**Search for the biaxial strain in the (001) plane at which Co2Pt4Ge3 (Amm2) reaches a target mean nearest-neighbour distance**

Runs with PBE in VASP 6.6.1 determine at which biaxial strain in the (001) plane the mean nearest-neighbour distance of Co2Pt4Ge3 (Amm2) comes to 2.436 Å, within 0.001 Å. Calculations can be run at -1, -0.5, 0, +0.5 and +1 % only.

First run at +1 %: 2.445 Å.

So far the result is too high, and because stretching a crystal usually moves its atoms apart, the search moves to 0 %: 2.439 Å.

Taking the last two runs as a straight line, the target falls at about -0.50 %. The closest setting available, -0.5 %, yields 2.436 Å.

The result is within the tolerance, and the search stops.